## The hunt through crystals that contain mercury for a given transverse speed of sound

One by one, 8 crystals that contain mercury can be calculated with PET-OMAD-S+D3(BJ) in UPET. The question is which of them has a transverse speed of sound of 1.47 km/s, within 0.03 km/s.

Earlier calculations supply one number per candidate, the volume per atom:

| candidate | volume per atom (Å³) |
|---|---|
| Cd2Hg2Te3S (Pm) | 30.7 |
| MgCdHgS3 (P3m1) | 23.5 |
| MgBeHgS3 (P3m1) | 19.8 |
| MgZnHgS3 (P3m1) | 21.6 |
| ZnHg2Te3 (Imm2) | 31.0 |
| ZnHgSe2 (P3m1) | 24.6 |
| Mg2Cd3Hg3S8 (P222) | 23.6 |
| Zn3Cd2HgTe3Se3 (P31m) | 27.1 |

A pattern from earlier results for crystals that contain mercury helps here: those whose volume per atom is larger mostly have a transverse speed of sound that is lower. We begin with MgCdHgS3. Its transverse speed of sound comes out as 1.68 km/s. The result is too high. Aiming lower, we pick a candidate with a larger volume per atom, namely Zn3Cd2HgTe3Se3 with 27.1 Å³, and obtain 1.52 km/s. Since the result is too high, the search turns to Cd2Hg2Te3S, whose volume per atom is larger at 30.7 Å³. Its result is 1.30 km/s. Zn3Cd2HgTe3Se3 gave the closest result, 1.52 km/s, but it does not settle the question. The runs so far and the rule guiding the search suggest that the crystal in question would have a volume per atom from 27.1 Å³ to 30.7 Å³. No untried candidate falls within those bounds, so the search ends here without a hit.